Search over biaxial strain in the (10-10) plane for YZnGaO4 (R3m). Target strain normal to the plane: −1.55 % within 0.20 %. Each run is a PBEsol calculation in VASP. The choice is limited to -1.6, -0.8, +0.8 and +1.6 %. Runs at other settings are not possible.

Starting point: −1.6 %. Result: 1.72 %.

A crystal that is stretched in a plane usually gets thinner across it. The value so far is too high. So +0.8 % is tried next. It gives −0.84 %.

Drawing a straight line through the two latest runs points to about +1.47 %. So the next run is at +1.6 %, which gives −1.66 %.

The target was −1.55 %. This result is within the tolerance. No further runs are needed.